Using MACE-MPA-0 in MACE 0.3.16, I looked for the share of As replaced by Sb that brings the shear modulus of AlAs (NiAs type) to 24.7 GPa, to within 2.0 GPa. Keep in mind that we can run it at 0, 33.3, 66.7, 83.3 and 100 %, and at no other setting.

At 83.3 %, the first calculation gave 17.9 GPa. That is too low, and from one run alone it isn't clear which way to go, so the second run was at 33.3 %. It gave 29.0 GPa.

Drawing a straight line through the last two results puts the target at roughly 53 %. The closest setting I could use was 66.7 %, and it gave 20.0 GPa. The search ends without a setting that meets the tolerance. The target of 24.7 GPa falls between the results for 33.3 % and 66.7 %, which are neighbours among the available settings, yet neither is close enough. The nearer one is 33.3 %, with 29.0 GPa, and a straight line between the two results reaches the target at about 49 %.

The table below lists every run from the steps above, in the order they were done.

```
share replaced (%)  shear modulus (GPa)
83.3                               17.9
33.3                               29.0
66.7                               20.0
```